We have 8 crystals that contain aluminium. We look for one with a transverse speed of sound of 3.7 km/s, within 0.1 km/s. Each candidate is calculated separately with MACE-MPA-0, using MACE. The mean atomic mass of each candidate is already known. It is listed below.

```
candidate,mean atomic mass (u)
La3TiAl2O9 (P4/mmm),44.17
Al2GaB3Sb6 (P3m1),73.89
Al3Co2 (P-3m1),39.76
TiAl3 (Pmm2),32.20
AlGa2Au3O6 (C2/m),71.11
AlIn2As3 (Pm),80.23
AlFeBi2O6 (R3),59.68
AlIn3N4 (R-3m),53.43
```

Earlier results for crystals that contain aluminium show that those with a higher mean atomic mass mostly have a lower transverse speed of sound. We use this to choose the next candidate.

Start with AlFeBi2O6. Its transverse speed of sound is 2.5 km/s.

Too low. We move to a lower mean atomic mass and choose TiAl3 (32.20 u). This gives 3.7 km/s.

So this is the crystal we wanted. The search took two runs.